You want to know which of 12 crystals of space group P4_2/mnm comes to a volume per atom of 13.07 Å³, give or take 0.30 Å³. I work through them one at a time with PBE in VASP. Here is the known mean atomic mass of every candidate.

<table>
<tr><th>candidate</th><th>mean atomic mass (u)</th></tr>
<tr><td>HgBi2O6</td><td>79</td></tr>
<tr><td>ScNi4Ge2</td><td>61</td></tr>
<tr><td>BeO</td><td>13</td></tr>
<tr><td>MoO2</td><td>43</td></tr>
<tr><td>Ta2NiO6</td><td>57</td></tr>
<tr><td>ZrFe4Sb2</td><td>80</td></tr>
<tr><td>HoFe4Ge2</td><td>76</td></tr>
<tr><td>HoMn4P2</td><td>64</td></tr>
<tr><td>SiO2</td><td>20</td></tr>
<tr><td>CoF2</td><td>32</td></tr>
<tr><td>LuMn4Si2</td><td>64</td></tr>
<tr><td>PrCr4Ge2</td><td>71</td></tr>
</table>

Earlier results for crystals of space group P4_2/mnm show that those with a higher mean atomic mass mostly have a larger volume per atom, and I use that to guide the choice.

My first calculation is for HgBi2O6 and gives 14.95 Å³.

That is too high, so I take a crystal with a lower mean atomic mass next: HoMn4P2, whose mean atomic mass is 64 u. It gives 12.88 Å³.

That is within the tolerance, so this is the crystal the search was for.